This search goes through 8 crystals of two elements to find one with a density of 9.5 g/cm³, within 0.2 g/cm³. Candidates are calculated one by one with EAM, using LAMMPS.

For every candidate, the mean atomic mass is already known. It is listed in the table below.

```
candidate   structure  mean atomic mass (u)
Cu7Au           P-6m2                  80.2
Co3Pd      Cu3Au type                  70.8
AlNi             C2/m                  42.8
TaMo5            P2/m                 110.1
NiAu7           Fm-3m                 179.7
Co2Pd        P6_3/mmc                  74.8
Ni3Pd            C2/m                  70.6
Al7Cu           P-6m2                  31.6
```

Earlier results for crystals of two elements show that those with a higher mean atomic mass mostly have a higher density. This rule guides the choice of the next candidate.

1. First, Co2Pd is calculated. The result is a density of 9.8 g/cm³.
2. To lower the result, we choose a lower mean atomic mass. The candidate Co3Pd (70.8 u) gives 9.6 g/cm³.

This crystal meets the target of 9.5 g/cm³ within the tolerance. The search ends here, after two runs.